Adjusting share of S replaced by Te to reach a set lattice parameter c for CdS (wurtzite)

The share of S replaced by Te is sought at which CdS (wurtzite) has a lattice parameter c of 6.9464 Å (tolerance 0.0400 Å). Runs are done with PET-OMAD-S in UPET 0.3.1. Runs can only be made at the following settings: 0, 25, 50, 75 and 100 %.

The first run, at 100 %, gives 7.5318 Å. With 50 %, the next run gives 7.1205 Å. This follows from the first run, which used the outermost setting and returned a value that was too high, so only one side of the range was left to search. A straight line through the last two runs reaches the target at about 29 %. The nearest available setting, 25 %, gives 6.9332 Å. This is within tolerance of the target, and the search ends.